Among 14 crystals of space group R-3m that contain antimony, we look for one with a Young's modulus of 61.5 GPa within 1.0 GPa. PET-OMAD-S calculations in UPET handle one candidate after the other.

Earlier calculations give the volume per atom of each candidate, listed below.

| candidate | volume per atom (Å³) |
|---|---|
| InSbTe2 | 30.543 |
| CuSbS2 | 18.006 |
| LiSbTe2 | 27.312 |
| Ba2SbCl | 38.596 |
| NaSbTe2 | 31.114 |
| NaAg4Sb2 | 21.942 |
| GaInSb2 | 25.224 |
| TlSbTe2 | 32.214 |
| Ca2SbI | 33.325 |
| Bi3Sb2Te5 | 31.069 |
| Sb | 29.765 |
| MgHfSb2 | 24.777 |
| Mg4ZnSb | 23.744 |
| Mg4GaSb | 23.893 |

Among crystals of space group R-3m that contain antimony, a larger volume per atom mostly goes with a lower Young's modulus, according to earlier results. The search uses this to pick candidates. The first candidate is InSbTe2, with a Young's modulus of 44.9 GPa. Since the value is too low, we move to a smaller volume per atom and calculate Mg4ZnSb (23.744 Å³), which yields 60.4 GPa. That is too low, so the next candidate has a smaller volume per atom: NaAg4Sb2, at 21.942 Å³. It gives 36.8 GPa. The result for NaAg4Sb2 moves away from the target, against the rule of thumb, so the volume per atom is not all that counts. To raise the value, the next candidate is CuSbS2, with a smaller volume per atom of 18.006 Å³. It gives 60.7 GPa. This crystal reaches the target of 61.5 GPa within the tolerance, and the search stops.